This section describes how I searched 9 crystals that contain ruthenium for a density of 14.03 g/cm³ (within 0.30 g/cm³), computing the density for each candidate in turn with WC in ABINIT.

The mean atomic mass of each candidate is already known and is listed in the following table.

```
candidate  structure  mean atomic mass (u)
Ga2CoRu      Heusler                 74.86
ZrRu       CsCl type                 96.15
Ga2RhRu      Heusler                 85.86
TaRu       CsCl type                141.01
TiRu       CsCl type                 74.47
IrRu            R-3m                146.64
NbRu       CsCl type                 96.99
HfRu       CsCl type                139.78
LiGa2Ru      Heusler                 61.86
```

For crystals that contain ruthenium, earlier calculations show that the density mostly rises with the mean atomic mass: a higher mean atomic mass usually comes with a higher density. This guided my choice.

For the first candidate, Ga2CoRu, the calculation gives 9.88 g/cm³.

Since the result falls short of the target, the next candidate has a higher mean atomic mass. I took ZrRu (96.15 u) and obtained 9.40 g/cm³.

Against the rule of thumb, ZrRu moved the result away from the target. The mean atomic mass evidently does not determine the outcome alone, and the search continued. Since the result falls short of the target, the next candidate has a higher mean atomic mass. I took TaRu (141.01 u) and obtained 15.02 g/cm³.

A linear estimate from the last two points gives a mean atomic mass of about 133.11 u, so I chose HfRu, whose mean atomic mass of 139.78 u is the nearest among the remaining candidates. This gives 13.98 g/cm³.

This crystal is therefore the one I was looking for.